### Search of crystals of space group P2_1/m for a wanted minimum direct gap

It was to be found which of 13 crystals of space group P2_1/m reaches a minimum direct gap of 2.2 eV, within 0.2 eV. For this, the candidates were calculated one at a time with r2SCAN, using the unnamed plane-wave code.

The table below gives the mean nearest-neighbour distance for each candidate, as obtained in earlier calculations.

| candidate | mean nearest-neighbour distance (Å) |
|---|---|
| Y2Si2O7 | 1.72 |
| YGa2N3 | 1.98 |
| NaHO | 1.40 |
| Ga6S7 | 2.41 |
| CsPH2O4 | 1.47 |
| SiGeSnN4 | 1.80 |
| Zr2N2O | 2.08 |
| ZnPbO2 | 2.03 |
| Lu2Si2O7 | 1.72 |
| Ag2CO3 | 1.60 |
| CdSO3 | 1.69 |
| SiGeSn2 | 2.51 |
| BaSO3 | 1.79 |

For crystals of space group P2_1/m, a larger mean nearest-neighbour distance has been found in earlier results to go mostly with a smaller minimum direct gap. The choice was guided by this.

The first calculation was done for SiGeSn2 and gave a minimum direct gap of 0.2 eV. To bring the result up, Zr2N2O was taken next, as its mean nearest-neighbour distance of 2.08 Å is smaller. It gave 1.9 eV. The last two results, joined by a straight line, reach the target at a mean nearest-neighbour distance of about 2.00 Å. The candidate nearest to this, YGa2N3 (1.98 Å), gave 1.6 eV. The rule of thumb did not hold for YGa2N3: its result lies further from the target. So more than the mean nearest-neighbour distance counts, and further candidates were calculated. To bring the result up, SiGeSnN4 was taken next, as its mean nearest-neighbour distance of 1.80 Å is smaller. It gave 2.3 eV. This lies within the tolerance, and the search was stopped after four runs, with this crystal as the result.